We used GPAW with LDA to work out which biaxial strain in the (0001) plane gave BN (P6_3/mmc) an in-plane stress of 20.6 GPa, allowing 2.0 GPa either way. Only the settings -2, -1, +1 and +2 % are admissible for the calculations.

Our first try was at −2 %, which came out at −25.4 GPa.

Since more stretching needs more tensile stress, and our value was too low, we went to −1 % next. It came out at −12.1 GPa.

We drew a straight line through the last two points, which hit the target near +1.5 %. We ran at +1 %, the closest setting we had, and got 10.9 GPa.

Going by a straight line through the two latest results, the target sat at roughly +1.8 %. The closest setting on offer was +2 %, which came out at 20.8 GPa.

This result was close enough to the target of 20.6 GPa, and the search ended after four runs.